**LiScS2 (P3m1): setting band gap by biaxial strain in the (0001) plane**

This search looks for the biaxial strain in the (0001) plane at which the band gap of LiScS2 (P3m1) comes to 0.933 eV, to within 0.010 eV. optB86b-vdW calculations, run in VASP. The crystal structures used here had been relaxed with PBE+D3(BJ). We can compute at 0, +0.5, +1 and +1.5 %, and at no setting in between.

Starting at 0 %: 0.695 eV. Starting at an end of the range gave a value that was too low. That leaves settings on one side only. The next run uses +0.5 % and gives 0.772 eV. Drawing a line through the last two results gives about +1.55 %. At +1.5 % the result is 0.930 eV. The target is met within tolerance after three runs. No further runs.